### Finding a target band gap among crystals that contain germanium

We are looking among 9 crystals that contain germanium for one with a band gap of 4.707 eV, give or take 0.200 eV. Candidates are calculated one by one with HSE06 in VASP. We did not relax the structures in this step. That had already been done with LDA. The mean atomic mass of each candidate is already known and is listed below.

| candidate | mean atomic mass (u) |
|---|---|
| Li8GeO6 (P6_3cm) | 14.9 |
| Ge5Te4S (Cm) | 90.6 |
| HfSi2GeN4O2 (P1) | 39.5 |
| GeSe2 (P3_221) | 76.9 |
| Ba6GeSnO2 (P4/mmm) | 104.7 |
| SiGeO4 (F-43m) | 27.5 |
| ZrPtGe (half-Heusler) | 119.6 |
| Al4Ge (R-3m) | 36.1 |
| GeO2 (Fd-3m) | 34.9 |

The choice is guided by earlier results for crystals that contain germanium, where a higher mean atomic mass usually came with a smaller band gap.

Our first run is on Li8GeO6, which gives 5.710 eV.

Above target, so on to GeO2, where the mean atomic mass is higher (34.9 u). It gives 5.180 eV.

The result is above target, so a higher mean atomic mass is called for. HfSi2GeN4O2 has 39.5 u and comes out at 5.160 eV.

That is too high, so we move to a crystal with a higher mean atomic mass: GeSe2, at 76.9 u. It gives 1.678 eV.

No hit this time. With a target of 4.707 eV and the rule we searched by, the mean atomic mass we need lies between 39.5 u and 76.9 u, and none of the untried candidates falls inside it. This is after four runs. The closest value on record is HfSi2GeN4O2's, 5.160 eV.